Goal: find the biaxial strain in the (001) plane that gives YSc2InN4 (Pmm2) an in-plane stress of -4.537 GPa, to within 0.800 GPa. Each run is a PBEsol calculation in VASP 6.6.1. The available settings are -2, -1, +1 and +2 %. No other settings can be run.

At +1 %, the first run gives 3.957 GPa.

Because more stretching needs more tensile stress, a result that is too high calls for a move toward -1 %. That run gives -4.198 GPa.

This lies within the tolerance of the target. The search took two runs.